**Matching a set defect formation energy among point defects in crystals that contain iron**

The task is to find, among 10 point defects in crystals that contain iron, one whose defect formation energy is -0.6 eV within 0.1 eV. Calculations use PBE in the unnamed code, one crystal at a time. Earlier calculations give the following maximum shift of a host atom for the candidates.

| candidate | crystal structure | defect | max. shift of a host atom (Å) |
|---|---|---|---|
| Ba2NbFeO6 | Amm2 | O vacancy (next to 1 Nb), cell of 29 atoms | 0.205 |
| ScFeGe | P-62m | Ge vacancy (next to 6 Fe and 3 Sc), cell of 26 atoms | 0.442 |
| Fe4Co | I4/m | Co vacancy, cell of 24 atoms | 0.084 |
| FeGe | P6/mmm | Ge interstitial, cell of 37 atoms | 1.186 |
| FeCuIr4Se8 | F-43m | Fe-on-Ir antisite, cell of 28 atoms | 0.086 |
| FeSb3 | Im-3 | Sb vacancy, cell of 31 atoms | 0.342 |
| Fe3Ni2 | C2/m | Fe vacancy (next to 8 Fe and 4 Ni), cell of 29 atoms | 0.114 |
| FeCoNiPt | P4/mmm | Ni-on-Pt antisite, cell of 32 atoms | 0.058 |
| FeNi6Os | C2/m | Fe-on-Os antisite, cell of 32 atoms | 0.018 |
| Fe4Co3Ni | Im-3m | Ni vacancy, cell of 31 atoms | 0.117 |

Earlier results for point defects in crystals that contain iron show that those with a larger maximum shift of a host atom mostly have a higher defect formation energy. This guides the choice here.

The Co vacancy in Fe4Co is run first and yields 2.2 eV. Too high, so next is the Fe-on-Os antisite in FeNi6Os, with its smaller maximum shift of a host atom (0.018 Å). It comes out at -0.7 eV. This crystal is the one looked for, found after two runs.